### The mean nearest-neighbour distance of Mg6ZnO7 (R-3m) as a function of strain along [0001] under uniaxial stress

For Mg6ZnO7 (R-3m), the task is to locate the strain along [0001] under uniaxial stress that gives a mean nearest-neighbour distance of 2.0877 Å, with a tolerance of 0.0007 Å. The runs are done with PET-OMAD-S+D3(BJ) in UPET 0.3.1. Runs exist for -1.6, -0.8, 0, +0.8 and +1.6 % and for no other settings, so the question has to be answered on this grid.

We start at -1.6 % and obtain 2.0840 Å. As stretching a crystal usually moves its atoms apart, and the present value is too low, the search moves towards -0.8 %. With this setting we obtain 2.0873 Å. With this value inside the tolerance, the search is complete after two runs.